We want the volume per atom of MgGa4CdO8 (F-43m) at 11.325 Å³, within 0.010 Å³, and need the biaxial strain in the (001) plane that gets us there. Method: SevenNet-0, program: SevenNet 0.13.0. The available settings are limited to -2, -1, 0, +1 and +2 %, and the answer must be sought among these.

Run 1 at 0 % gives 11.398 Å³. The value so far is too high. Since stretching a crystal usually gives it more volume, the next run uses -1 %, which gives 11.327 Å³. That is within the tolerance, so the search stops here after two runs.